I wanted to find which of 11 crystals that contain magnesium has a refractive index at 193 nm of 1.84, within 0.03, calculating the refractive index at 193 nm for one candidate at a time with PBEsol in VASP 6.6.1.

The minimum direct gap of each candidate is known from earlier calculations and is listed below.

```
candidate,structure,minimum direct gap (eV)
MgSiAs2,I-42d,1.1
Mg2C3,Pnnm,2.6
Mg4ZnHgO6,P-3m1,1.2
MgGeP2,I-42d,1.3
Mg2SiSnAs4,I-4,1.0
MgGe2SeS2,I4/mmm,0.4
MgSiP2,I-42d,1.1
CsMg4AsN2,P4/mmm,0.3
MgSn2SeS2,I4/mmm,0.3
MgO,rock salt,4.7
Mg2InAgS4,I-42m,1.6
```

Earlier results for crystals that contain magnesium link the two properties: a larger minimum direct gap mostly means a higher refractive index at 193 nm. I pick the candidate accordingly.

Starting candidate: Mg2SiSnAs4, result 1.21. The result is below the target. Next came MgO, with a larger minimum direct gap of 4.7 eV, which gave 2.06. The result is above the target. Next came Mg2C3, with a smaller minimum direct gap of 2.6 eV, which gave 1.85. This crystal is the one I was looking for.